This section describes a search for the strain along [001] under uniaxial stress that brings the minimum direct gap of Ba3SrO4 (Pm-3m) to 2.191 eV, with a tolerance of 0.007 eV. All runs use PBE in Quantum ESPRESSO. Runs are restricted to the settings 0, +1.5, +3 and +4.5 %.

The search is started at 0 %, where 2.212 eV is found. Because the first run was placed at the end of the available range and its value was too high, the search is restricted to the settings on one side. The next run uses +1.5 %, and 2.176 eV is obtained. Neither 0 % nor +1.5 % gives a result within the tolerance, although the target of 2.191 eV lies between their results and no setting exists between them. The nearest result is 2.176 eV, obtained for +1.5 %. By straight-line interpolation, the target would be reached at about +0.9 %.